Among 10 crystals of three elements, we searched for one with a band gap of 2.0 eV, within 0.1 eV, calculating one candidate at a time with VASP at the TASK level. Prior to these calculations, all structures were relaxed with HSE06.

The previously known mean atomic masses of the candidates are collected in the following table.

| candidate | structure | mean atomic mass (u) |
|---|---|---|
| Cd2SnO4 | Pbam | 58.22 |
| Si3Sn3N8 | Pm | 39.46 |
| Sr2MgSb2 | Cmc2_1 | 88.61 |
| LiGaO2 | R-3m | 27.17 |
| Sr3Al2O6 | I4/mmm | 37.53 |
| BeGeP2 | I-42d | 35.90 |
| ScVO4 | I4_1/a | 26.65 |
| SiGeO4 | F-43m | 27.45 |
| Mg5CdO6 | P-6m2 | 27.49 |
| AgGaS2 | I-42d | 60.43 |

Earlier results for crystals of three elements show that those with a higher mean atomic mass mostly have a smaller band gap. This guides the choice among the candidates.

We began with Sr3Al2O6, whose band gap comes out as 3.8 eV.

The value lies above the target, and the next candidate, Cd2SnO4, has a higher mean atomic mass of 58.22 u. It yields 2.0 eV.

Since this lies within the tolerance, this crystal is the one that was looked for, and two runs were needed in all.